How to find the pressure that gives InB5N6 (P-62m) a wanted lattice parameter c

Using r2SCAN+D3(BJ) in VASP, we calculate the lattice parameter c of InB5N6 (P-62m) at several settings of the pressure, looking for the one that gives 6.486 Å within 0.060 Å. Runs are available at 0, 2, 4 and 6 GPa and at no other settings.

We start at 0 GPa and get 6.652 Å. Our current value is too high. Because pressure usually shortens the lattice parameters, the next run uses 4 GPa, and the result is 6.167 Å. A straight line through the last two runs reaches the target at about 1.4 GPa. The nearest available setting is 2 GPa, which gives 6.359 Å. No setting reaches the target within the tolerance. The target of 6.486 Å lies between the results for the neighbouring settings 0 GPa and 2 GPa, but neither result is close enough. The closest is 2 GPa, with 6.359 Å. A straight line between the two results reaches the target at about 1.1 GPa.